Target: a net spin moment per atom of 0.652 μB, within 0.060 μB, among 9 crystals that contain iron. Method: PBE in the unnamed code, one candidate per run. Before the search starts, the mean nearest-neighbour distance of the candidates is already available from earlier calculations. The values are collected here.

```
candidate      structure  mean nearest-neighbour distance (Å)
MnFeGe4             I422                               2.5350
Fe3NiSb3As5           Pm                               2.4123
Fe2PtB3             Cmcm                               1.9954
Mn2FeCo2Ni2Cu       P4mm                               2.4588
Fe2WB3              C2/m                               1.9915
FePd              P4/mmm                               2.6888
GaFe3C             Pm-3m                               2.0358
FeNiPdPt            Pmmm                               2.6587
Na2MnFeF6           C2/m                               2.1485
```

For crystals that contain iron, earlier results suggest that the mean nearest-neighbour distance and the net spin moment per atom mostly rise together. Candidates with a larger mean nearest-neighbour distance are therefore expected to have a larger net spin moment per atom. We start with Fe2WB3. Its net spin moment per atom comes out as 0.502 μB. Since the value is too low, the next crystal should have a larger mean nearest-neighbour distance. The choice is GaFe3C, at 2.0358 Å, and it yields 0.644 μB. The deviation is within the tolerance. The crystal sought has therefore been found after two runs.